Matching a set formation energy within crystals that contain magnesium

Using MACE-MPA-0 in MACE 0.3.16, the formation energy is calculated candidate by candidate until one of the 8 crystals that contain magnesium comes within 0.100 eV/atom of -0.661 eV/atom. From earlier calculations, the candidates have the following values of the volume per atom.

```
candidate           structure  volume per atom (Å³)
MgSnO3       cubic perovskite                 13.01
MgTi2O4                  Cmcm                 10.09
Mg2Pb3As3                P4mm                 25.00
MgS                    P6_3mc                 23.22
Mg2Ge                  I4/mcm                 20.69
Mg4SnO5                  R-3m                 10.91
Mg7Mn                   Fm-3m                 21.46
Mg6Al3GaO12                Cm                 11.10
```

Guided by earlier results for crystals that contain magnesium, the search assumes that a larger volume per atom mostly means a higher formation energy.

1. Starting with Mg6Al3GaO12, the calculation gives -2.721 eV/atom.
2. The result falls short of the target. Moving to a larger volume per atom, the next candidate is Mg7Mn (21.46 Å³), which gives 0.102 eV/atom.
3. Too high. The search turns to Mg2Ge, whose volume per atom of 20.69 Å³ is smaller, and finds -0.113 eV/atom.
4. With the result too high, MgSnO3 follows, having a smaller volume per atom of 13.01 Å³. It gives -1.624 eV/atom.

Search result: no match. Based on the results so far and the rule that guided the search, the wanted crystal should have a volume per atom between 13.01 Å³ and 20.69 Å³, but none of the untried candidates falls in that range. The closest value came from Mg2Ge, at -0.113 eV/atom.